Task: find which of 12 crystals of space group I-42d has a lattice parameter a of 4.569 Å, within 0.050 Å. Lattice parameter a calculated one candidate at a time with r2SCAN+D3(BJ) in VASP 6.6.1. Mean atomic mass of each candidate, already known:

| candidate | mean atomic mass (u) |
|---|---|
| SiS2 | 31 |
| GeS2 | 46 |
| Si2SnC | 47 |
| CdSnAs2 | 95 |
| MgSnAs2 | 73 |
| Si2GeC | 35 |
| MgPbP2 | 73 |
| MgGeAs2 | 62 |
| AlAuSe2 | 95 |
| MgSiAs2 | 51 |
| MgCdTe2 | 98 |
| MgSiN2 | 20 |

Guide for the search: in earlier results for crystals of space group I-42d, lattice parameter a mostly rises with mean atomic mass, a higher mean atomic mass going with a larger lattice parameter a.

Run 1, SiS2: lattice parameter a 5.442 Å. Above target, so lower mean atomic mass next: MgSiN2, mean atomic mass 20 u, gives 4.575 Å. Accepted as the crystal looked for. Total: two runs.